The question here is at which strain along [0001] under uniaxial stress the Poisson's ratio of BP (wurtzite) reaches 0.121, within 0.001. Calculations with PBEsol in Quantum ESPRESSO 7.5 are used to answer it. Calculations are available only at the following settings: 0, +1, +2 and +3 %.

The search opens with a run at 0 %, which gives 0.135. Starting at the limit of the range, the first run gave too high a value. The remaining settings all lie on one side of it. Of these, +2 % comes next. Its run gives 0.121. This is close enough to 0.121 to end the search, which took two runs in total.